## Finding the biaxial strain in the (001) plane that gives Ti3WO8 (C2/m) a set mean nearest-neighbour distance

r2SCAN calculations in VASP 6.6.1 are used to find the biaxial strain in the (001) plane at which Ti3WO8 (C2/m) has a mean nearest-neighbour distance of 1.976 Å, to within 0.001 Å. The available settings are -1, 0, +1 and +2 %, and no runs can be made at other values.

Run 1 at +1 % yields 1.973 Å. The last result is too low, and stretching a crystal usually moves its atoms apart. The next run therefore uses +2 % and gives 1.976 Å. This is within the tolerance, so the search ends.